# Finding the biaxial strain in the (001) plane that gives FeSbAs (Pmn2_1) a chosen volume per atom

In this example we want to find the biaxial strain in the (001) plane at which the volume per atom of FeSbAs (Pmn2_1) comes to 17.567 Å³, within 0.030 Å³. We answer this with calculations using PBE in VASP. Only -1, -0.5, 0, +0.5 and +1 % are available as settings for the runs, and any answer must be chosen from among them.

A first run at 0 % gives us 17.695 Å³. Because the current value is too high, we need to push it the other way. Here a basic physical fact helps: stretching a crystal usually gives it more volume. Following it, we choose −1 % and obtain 17.402 Å³.

Using a straight line through the last two points, we estimate that the target lies at about −0.44 %. The run at −0.5 %, the nearest available setting, yields 17.548 Å³. This is close enough to 17.567 Å³ to count as a match, so no further runs are needed. In total we made three runs.